Candidates among crystals of four elements for a chosen formation energy

This entry records a search among 12 crystals of four elements for one with a formation energy of -0.652 eV/atom, within 0.090 eV/atom. Candidates are calculated one after another with PBEsol, using SIESTA. Known values of mean atomic mass for the candidates are as follows.

```
candidate,structure,mean atomic mass (u)
Mg2AlAgTe4,I-42m,87
HfTiMo2O8,P2,46
Na2Ni3SbO8,R-3m,34
Y2PTe2Se,P-3m1,90
MgZn2Cd3O6,P31m,49
HfGeSn4N8,Pm,60
BaSrMo2O6,P4/mmm,51
TiNbSiGe,Pmmm,60
Sc2Sb2Te5Se,Cm,105
TiSi2GeO8,P3m1,25
HfTi2NbO8,Cmm2,41
NiPtSiGe,P2_1/m,89
```

For crystals of four elements, previous results suggest that the formation energy is mostly higher when the mean atomic mass is higher, and the candidates are chosen with this in mind. The search starts with Na2Ni3SbO8, which gives -1.153 eV/atom. This is too low, so a crystal with a higher mean atomic mass is tried next: HfTiMo2O8, whose mean atomic mass is 46 u. It gives -2.546 eV/atom. HfTiMo2O8 goes against the expected trend, moving the result away from the target. Other factors besides the mean atomic mass must matter. As the result is too low, the search moves to a higher mean atomic mass, choosing Y2PTe2Se (90 u). This gives -0.857 eV/atom. The result falls short of the target, so a crystal with a higher mean atomic mass is needed. Sc2Sb2Te5Se, with 105 u, gives -0.702 eV/atom. This crystal is therefore the one that was looked for, and no further candidates need checking.